# Finding the strain along [1-100] under uniaxial stress that gives Ga2SbAs (R3m) a prescribed mean nearest-neighbour distance

For Ga2SbAs (R3m), the mean nearest-neighbour distance depends on the strain along [1-100] under uniaxial stress. The aim is to find the setting that gives 2.5263 Å within a tolerance of 0.0009 Å, and PBE calculations in VASP are used for this. Calculations can be carried out at the following settings only: -3, -2, -1 and 0 %.

First, the calculation is carried out at 0 %. The result is 2.5430 Å.

The next setting is fixed by the observation that stretching a crystal usually moves its atoms apart. As the present value is too high, the run is made at -2 %. It gives 2.5312 Å.

A straight-line estimate from the last two runs gives approximately -2.8 %. The nearest possible setting, -3 %, is taken, and a value of 2.5259 Å results.

The result agrees with the target within the tolerance, so the search is stopped after three runs.

For reference, every run is summarized below in the order of execution.

| strain (%) | mean nearest-neighbour distance (Å) |
|---|---|
| 0 | 2.5430 |
| -2 | 2.5312 |
| -3 | 2.5259 |